**Volume per atom of Fe3CoNiPd (Amm2) as a function of strain along [001] under uniaxial stress**

For Fe3CoNiPd (Amm2), the aim is a volume per atom of 12.300 Å³ within 0.004 Å³, reached by varying the strain along [001] under uniaxial stress. The runs use MACE-MPA-0 in MACE. Runs can be carried out at -1.5, -0.75, 0, +0.75 and +1.5 %, and at no other setting.

At 0 %, the initial run gives 12.336 Å³.

Physical reasoning fixes the next step. The present value is too high, and stretching a crystal usually gives it more volume, so the search continues with -1.5 %, giving 12.300 Å³. This value lies within the tolerance of the target, so the search stops here.